Which biaxial strain in the (111) plane gives MnGaNi2 (Heusler) a volume per atom of 11.928 Å³, within 0.040 Å³? Runs with PBEsol in the unnamed code settle it. Only 0, +1.5, +3 and +4.5 % are available as settings for the runs.

The run at 0 % comes first and returns 11.643 Å³. So far the result is too low, and stretching a crystal usually gives it more volume. The search therefore moves to +3 % and obtains 12.176 Å³. A straight line through the last two runs reaches the target near +1.6 %. The nearest available setting is +1.5 %, which gives 11.902 Å³. That meets the target 11.928 Å³ within the tolerance. Search complete after three runs.

Table of the runs described above, in the order made:

| strain (%) | volume per atom (Å³) |
|---|---|
| 0 | 11.643 |
| 3 | 12.176 |
| 1.5 | 11.902 |